Which biaxial strain in the (001) plane brings the volume per atom of MgAl3B8 (Pmmm) to 8.74 Å³? We accept anything within 0.03 Å³. To find out, we run PBE in CP2K. There are runs at 0, +1.2, +2.4 and +3.6 %. Those are the only settings we can use.

The search begins at +2.4 %, which gives 9.13 Å³. Right now we are too high. From physics, stretching a crystal usually gives it more volume. So the next run should use 0 %. That run gives 8.73 Å³. That is close enough to the target. The search took two runs. Between the runs, interpolation gives about +0.06 % for a value of exactly 8.74 Å³.